Search over thickness of a film with (11-20) faces for a target mean nearest-neighbour distance in ScInN2 (P3m1)

Calculations with MACE-MPA-0+D3(BJ) in MACE 0.3.16 were run to find the thickness of a film with (11-20) faces that brought the mean nearest-neighbour distance of ScInN2 (P3m1) to 2.0456 Å within 0.0020 Å. Only the settings 3.6, 5.3, 7.1 and 8.9 Å were available for runs.

At 7.1 Å, the initial run yielded 2.0553 Å. The first value was above the target. A probe at 3.6 Å was made next and yielded 2.0252 Å. The target lay between the results at 3.6 Å and 7.1 Å, so 5.3 Å was run next. It gave 2.0455 Å. The result met the target of 2.0456 Å within the tolerance, so no further runs were made.

A complete log of the runs, in order of execution, follows.

\begin{tabular}{lr}
\hline
thickness (Å) & mean nearest-neighbour distance (Å) \\
\hline
7.1 & 2.0553 \\
3.6 & 2.0252 \\
5.3 & 2.0455 \\
\hline
\end{tabular}